## Determination of the thickness of a film with (11-20) faces yielding a specified minimum direct gap for MgCdSeS (P3m1)

A minimum direct gap of 1.96 eV, within 0.04 eV, was sought for MgCdSeS (P3m1) by varying the thickness of a film with (11-20) faces. All runs were performed with PBEsol in the unnamed plane-wave code. The settings available for the runs are limited to 4.2, 8.3, 12.5 and 16.7 Å.

At 4.2 Å, the first calculation yielded 2.77 eV. With the first run placed at the end of the range and its value found to be too high, the settings on one side were excluded. The calculation at 8.3 Å followed and gave 2.30 eV. Continuing in the same direction, a run was made at 12.5 Å, which yielded 2.10 eV. The direction proved correct but the step too small, and a further run at 16.7 Å gave 1.98 eV. As this falls within the tolerance, no further settings were examined.